**Screening crystals that contain palladium by density**

Candidates: 13 crystals that contain palladium. Target density: 8.536 g/cm³, within 0.300 g/cm³. Method: PBE in VASP 6.6.1, one candidate at a time. The mean atomic mass of all candidates is already at hand:

```
candidate,mean atomic mass (u)
AlPd4 (P-43m),90.53
PdBi2 (I4/mmm),174.79
VPdCl4 (P4/mmm),49.86
Pd2IrSi2 (P4/mmm),92.25
Al3Pd2Si (P6/mmm),53.65
PdPtSe2 (P4_2/m),114.86
Na2Pd2O3 (P-3m1),43.83
NaPd (Cmcm),64.70
Pd3PtB2 (Pm),89.33
PdB3 (P4_2/mcm),34.71
Pd4B (P6/mmm),87.30
SrPd2Ge2 (I4/mmm),89.14
Cu3AgPd4Pt2Ir2 (Cm),124.90
```

The choice is guided by earlier results for crystals that contain palladium. There, a higher mean atomic mass usually means a higher density.

The search starts with Pd2IrSi2. The result is 9.882 g/cm³.

Too high. Pd4B, with a lower mean atomic mass of 87.30 u, comes next. It yields 8.394 g/cm³.

This is the crystal that was looked for. The search took two runs.